### Selection of a candidate from antimony-doped crystals on the basis of substitution energy

Which of 15 antimony-doped crystals has a substitution energy of 2.797 eV within 0.100 eV? To answer this, candidates were calculated one after another using r2SCAN+D3(BJ) as implemented in VASP 6.6.1. The change in volume per atom of each candidate, as known from earlier calculations, is listed in the table below.

```
candidate   crystal structure                      defect  change in volume (%)
PdPtTeS                   R3m  Sb-doped, cell of 28 atoms                   1.8
W3MoSe8                 P-6m2  Sb-doped, cell of 36 atoms                   0.5
Pt3Se5S                    Cm  Sb-doped, cell of 27 atoms                  -1.1
HfTaTe4                  P2/m  Sb-doped, cell of 24 atoms                  -0.4
TaWTeS3                  P3m1  Sb-doped, cell of 24 atoms                   3.2
Bi2Te3                   R-3m  Sb-doped, cell of 35 atoms                  -1.5
TaMoSeS3                 P3m1  Sb-doped, cell of 24 atoms                   1.9
Mo2Se3S                  P3m1  Sb-doped, cell of 24 atoms                   1.2
WTeSe                  P6_3mc  Sb-doped, cell of 24 atoms                   0.5
W2Mo2Te3S5               P3m1  Sb-doped, cell of 36 atoms                  -0.1
W3MoTe2Se6               Pmm2  Sb-doped, cell of 24 atoms                   0.0
HfTiTe2Se2                 Pm  Sb-doped, cell of 24 atoms                  -0.7
TiSnSe2S2                P3m1  Sb-doped, cell of 24 atoms                   3.0
Al8Se7S                    Pm  Sb-doped, cell of 32 atoms                   1.0
ZrHf2SeS5                P3m1  Sb-doped, cell of 36 atoms                   0.6
```

Previous results for antimony-doped crystals show a general tendency for the substitution energy to be higher when the change in volume per atom is larger, and candidates were chosen with this in mind. The calculation for Sb-doped Al8Se7S, the first candidate, gives 3.040 eV. Since the result is too high, a candidate with a smaller change in volume per atom was selected, namely Sb-doped ZrHf2SeS5 (0.6 %), which gives 2.809 eV. This crystal is therefore the one sought, and the search ends here.